### Searching crystals that contain lutetium for a crystal with the wanted elastic constant C12

Among 13 crystals that contain lutetium, I look for one with an elastic constant C12 of 111.7 GPa, within 4.0 GPa, calculating one candidate at a time with PBEsol in VASP 6.6.1. Here is the volume per atom for each candidate, as known from earlier calculations.

```
candidate         structure  volume per atom (Å³)
LuHg              CsCl type                 23.19
LuYV2O8                 I-4                 11.43
LuAlGa2O6                R3                 10.25
LuPO3                  R-3c                 12.71
LuAu2                I4/mmm                 19.29
LuCd              CsCl type                 23.56
Lu2InN3               P-3m1                 12.94
LuCuO3     cubic perovskite                 10.28
LuInN2             I4_1/amd                 12.94
LuGa2BiO6            P4/mmm                 11.10
LuYScAlO6                R3                 11.77
LiLuCu2             Heusler                 16.09
LuAlIn2              P4/mmm                 21.43
```

For crystals that contain lutetium, earlier results show the elastic constant C12 mostly falling as the volume per atom rises. I use this to pick the next candidate.

1. For LuHg, the first candidate, the elastic constant C12 comes out at 68.4 GPa.
2. The value is too low. Next is LuAu2, with a smaller volume per atom of 19.29 Å³, and it gives 113.8 GPa.

That is within the tolerance, so this is the crystal the search was for.